Here the target is a minimum direct gap of 1.02 eV, within 0.20 eV. There are 12 crystals of three elements to choose from. We work through them one at a time with MN15-L in VASP. Before these calculations, each crystal structure had been relaxed with r2SCAN. The table below gives the known mean atomic mass of each candidate.

```
candidate  structure  mean atomic mass (u)
KNbO3            R-3                    36
TiGeO4          Pmmm                    31
In3AsP2        I-4m2                    80
HgZnTe2         P3m1                   130
LiNbO3           R3c                    30
ScAlO3          R-3c                    24
Ga4SbAs3      P6_3mc                    78
LiNbO3           R-3                    30
NaNbO3           R-3                    33
Ga4SbAs3        Amm2                    78
Zr3HfO8        I-42m                    48
ZnSnO3           R3c                    46
```

Among crystals of three elements, a higher mean atomic mass mostly goes with a smaller minimum direct gap. We use this to choose the next candidate.

Start with ZnSnO3. The calculated minimum direct gap is 2.16 eV.

This is above the target. Next comes Ga4SbAs3 (P6_3mc), whose mean atomic mass is higher: 78 u. It gives 0.92 eV.

So this crystal is the one sought. We stop here.